The task was to determine at which biaxial strain in the (0001) plane Mg2HfGeO6 (R3) has a minimum direct gap of 3.527 eV to within 0.020 eV. I answered it with PBE runs in GPAW 26.7.0. Calculations can be carried out at 0, +0.75, +1.5 and +2.25 % and at no other setting.

The first run, at 0 %, gave 3.821 eV. Because the first result was too high at the extreme setting, only one side of the range is left to search. I took +0.75 % next and obtained 3.672 eV. The linear estimate from the two latest runs is +1.48 %. Taking the nearest setting, +1.5 %, I obtained 3.522 eV. The result lies within the tolerance of the target, so no further runs are needed.

All of the runs above are summarized in the following table, in chronological order.

```
strain (%)  minimum direct gap (eV)
0                             3.821
0.75                          3.672
1.5                           3.522
```